The aim was to find the thickness of a film with (110) faces at which the ionisation energy of ZnTe (zinc blende) reached 5.668 eV, within 0.006 eV. This was determined by calculations with HSE06@PBE in GPAW. Before these calculations, all structures had been relaxed using PBE. Calculations could be carried out only at 4.4, 8.7, 13.1 and 17.5 Å.

The run at 8.7 Å came first and gave 5.733 eV.

Because the value was too high and the direction of change was not yet known, 4.4 Å was tried next, with a result of 5.934 eV.

The last step had gone the wrong way, so the next run was made on the other side, at 13.1 Å. It gave 5.685 eV.

The result had moved toward the target without reaching it, so 17.5 Å, further in the same direction, was tried next and gave 5.670 eV.

The target of 5.668 eV was thereby met within the tolerance, and the search ended after four runs.

All runs were recorded in the table below, in the order in which they were carried out.

| thickness (Å) | ionisation energy (eV) |
|---|---|
| 8.7 | 5.733 |
| 4.4 | 5.934 |
| 13.1 | 5.685 |
| 17.5 | 5.670 |